For MgAg (CsCl type), we looked for the pressure at which the maximum zone-centre phonon frequency without LO shift was 270.9 cm⁻¹, give or take 3.0 cm⁻¹. We ran PBEsol in VASP at one setting after another. We restricted ourselves to 0, 5, 10 and 15 GPa, because no calculations could be carried out at any other setting.

At 0 GPa, the first calculation gave 209.5 cm⁻¹.

We had started at one end of the range, and the result there was already too low. Because no setting lay further out on that side, the search could only continue in the other direction. The next run used 10 GPa and returned 254.8 cm⁻¹.

From the last two points, a straight line gave about 13.6 GPa for the target. The nearest available setting was 15 GPa. It gave 272.3 cm⁻¹.

The value lay within the tolerance, and the search was complete after three runs.